Using PBE in GPAW, we calculate the band gap of 15 crystals of space group Cmc2_1 one at a time until one comes to 2.8 eV, within 0.1 eV. From earlier calculations, the candidates have these values of mean nearest-neighbour distance:

| candidate | mean nearest-neighbour distance (Å) |
|---|---|
| Cs2S3 | 2.6472 |
| K3BiS4 | 2.7572 |
| Hf2N2O | 1.9969 |
| ScIn2N3 | 2.1294 |
| PdPt2Se3 | 2.5701 |
| HfGeTe4 | 2.7549 |
| PdPt2S3 | 2.3260 |
| Ni3PtSi4 | 2.3249 |
| MgZnCdS2O | 2.2441 |
| Na2S3 | 2.4386 |
| PdPt2Te3 | 2.7846 |
| TaMo3As4 | 2.5523 |
| SiSb2O5 | 1.8306 |
| Zn3Te2Se | 2.5760 |
| Zn3SO2 | 2.0675 |

Among crystals of space group Cmc2_1, a larger mean nearest-neighbour distance has mostly gone together with a smaller band gap in earlier results, and we use this to choose. The search begins with PdPt2Te3, which gives 0.0 eV. Since this falls short, we choose a candidate with a smaller mean nearest-neighbour distance, namely Zn3SO2 (2.0675 Å). Its result is 1.2 eV. That is too low, so next we take a crystal with a smaller mean nearest-neighbour distance: SiSb2O5, whose mean nearest-neighbour distance is 1.8306 Å. It gives 2.8 eV. That matches 2.8 eV within the tolerance, so this crystal is the one sought, found after three runs.